We look for the biaxial strain in the (0001) plane at which Ga3In3WO12 (R3) has a band gap of 2.882 eV. A result within 0.020 eV of this counts as a match. All runs use r2SCAN+rVV10 in VASP 6.6.1. Only the following settings are open to us for calculations: -2, -1, 0, +1 and +2 %. Any answer must come from one of these.

The search starts at +2 %, where the result is 2.705 eV. With +1 %, the next run gives 2.738 eV. We chose this setting because the first run, made at one end of the range, gave a value that was too low, which leaves only the settings on one side. That step helped, but the target is still ahead. We continue in the same direction to 0 %, which gives 2.791 eV. The last two runs define a straight line, and that line reaches the target near −1.7 %. The closest setting on offer is −2 %. It gives 3.053 eV. If we draw a straight line through the last two results, it meets the target at roughly −0.7 %. We take the closest available setting, −1 %, and get 2.884 eV. With 2.884 eV at −1 %, we have met the target of 2.882 eV. The search took five runs.